Adjusting the pressure to obtain the required shortest interatomic distance in GeTe (R3m)

The question addressed here is which pressure gives GeTe (R3m) a shortest interatomic distance of 2.71 Å, to within 0.02 Å. Runs are carried out with PBE in the unnamed plane-wave code. Runs may be carried out at -2, 0, 3, 7, 15, 30, 50, 75 and 100 GPa, and at no other settings.

The first run, at 0 GPa, gives 2.85 Å. It is known that pressure usually brings the atoms closer together. With the present value too high, the search therefore moves to 15 GPa, which returns 2.81 Å. A straight line through the last two runs reaches the target at about 52.5 GPa. The nearest available setting is 50 GPa, which gives 2.61 Å. On a linear estimate from the two most recent runs, the target lies near 32.5 GPa. A run at 30 GPa, the nearest available setting, gives 2.70 Å. This is within tolerance of the target, so the search ends here.